Among 15 crystals that contain copper, we searched for one with a maximum atomic spin moment of 3.43 μB to within 0.10 μB. Each candidate was calculated in turn with PBE as implemented in FLEUR.

The following table reports, for each candidate, the density of states near the Fermi level obtained in earlier calculations.

| candidate | DOS within 0.2 eV of the Fermi level (states/eV per atom) |
|---|---|
| MnCd2Cu (P4/mmm) | 0.6 |
| Mn3Cu2O5 (R-3m) | 0.4 |
| Fe2NiCu (P3m1) | 0.8 |
| CuAgPtIr (P3m1) | 1.2 |
| CoCuAgIr (P3m1) | 0.9 |
| Co3NiCu2 (Cm) | 1.0 |
| NiCu (R-3m) | 1.1 |
| NiCu3Ir2 (P-3m1) | 1.0 |
| MnCu3 (Cu3Au type) | 0.7 |
| MnCuAg2 (P4/mmm) | 0.4 |
| CoCuAg2 (R3m) | 0.7 |
| MnCu5 (P2/m) | 0.5 |
| MnCu3 (P4/mmm) | 0.5 |
| CoCu (R-3m) | 0.9 |
| LaSmCuO4 (I4mm) | 0.8 |

Earlier results for crystals that contain copper show that those with a higher density of states near the Fermi level mostly have a smaller maximum atomic spin moment. This trend guides the choice of candidates.

1. The first calculation, for CoCuAg2, gave 1.80 μB.
2. To raise the result, the next candidate needed a lower density of states near the Fermi level. Mn3Cu2O5, with 0.4 states/eV per atom, gave 4.03 μB.
3. Since the value was above the target, we chose a crystal with a higher density of states near the Fermi level. The choice was MnCu5, at 0.5 states/eV per atom, which gave 3.37 μB.

It is therefore the crystal that was looked for. The search required three runs.